This search goes through 10 crystals of space group P2/m to find a longitudinal speed of sound of 5.58 km/s, within 0.10 km/s. One candidate is calculated at a time, using MACE-MPA-0 in MACE.

Earlier calculations give the mean nearest-neighbour distance for each candidate, as listed below.

```
candidate  mean nearest-neighbour distance (Å)
CrFeB8                                    1.78
TiCr2MoN4                                 2.06
Y2GaInN4                                  2.32
Hf6NbVN8                                  2.22
YSc4GaN6                                  2.24
Ni2Pt3Ru5                                 2.59
NaV2S4                                    2.44
TaWMo2                                    2.76
SiGeSn2O8                                 1.90
LiGa2Ag                                   2.78
```

For crystals of space group P2/m, earlier results show that the longitudinal speed of sound is mostly lower where the mean nearest-neighbour distance is larger. This helps in choosing which candidate to try.

First comes YSc4GaN6, with a longitudinal speed of sound of 8.10 km/s. The result is above the target. A crystal with a larger mean nearest-neighbour distance is next, Ni2Pt3Ru5 at 2.59 Å, and it gives 5.57 km/s. This is the crystal the search was aiming for.